On the strain along [1-100] under uniaxial stress required for a given mean nearest-neighbour distance of VSn2Se3S3 (P3m1)

The task is to find the strain along [1-100] under uniaxial stress at which the mean nearest-neighbour distance of VSn2Se3S3 (P3m1) reaches 2.5720 Å, within 0.0020 Å. This is answered by calculations with PBE+D3(BJ) in VASP 6.6.1. A run may be performed at each of the settings -3.6, -2.4, -1.2 and 0 %, but at no other setting.

The first run, at -1.2 %, gives 2.5593 Å.

The current value is too low. It is known that stretching a crystal usually moves its atoms apart, so the search continues with 0 %, which yields 2.5716 Å.

The result agrees with the target of 2.5720 Å within the tolerance, so the search is complete after two runs.